The density of Zr4Co7Ge6 (Im-3m) is calculated at several values of biaxial strain in the (001) plane with PET-OMat-S in UPET, until it reaches 8.28 g/cm³ to within 0.02 g/cm³. Results can only be obtained for -1.6, -0.8, 0, +0.8 and +1.6 %.

The initial calculation, at 0 %, returns 8.21 g/cm³.

At this stage the result is too low. It is known that stretching a crystal usually lowers its density, so the search moved to -0.8 %, which gave 8.29 g/cm³.

This meets the target within the tolerance, so the search is complete after two runs.

An interpolation between the runs puts the point of exactly 8.28 g/cm³ at roughly -0.700 %.